**The ionisation energy of Si (diamond) as a function of thickness of a hydrogen-capped film with (111) faces**

Calculations with WC, done in SIESTA, are used to find the thickness of a hydrogen-capped film with (111) faces at which the ionisation energy of Si (diamond) comes to 4.76 eV, within a tolerance of 0.01 eV. For reference, the available settings are 9.4, 12.6, 15.7 and 18.8 Å, and no others.

The first run, at 18.8 Å, gives 4.71 eV.

Since the first run already used the outermost setting and fell short, only one side of the range is left to try. With 12.6 Å, the value comes out at 4.76 eV.

The value is now close enough to 4.76 eV, and the search ends after two runs.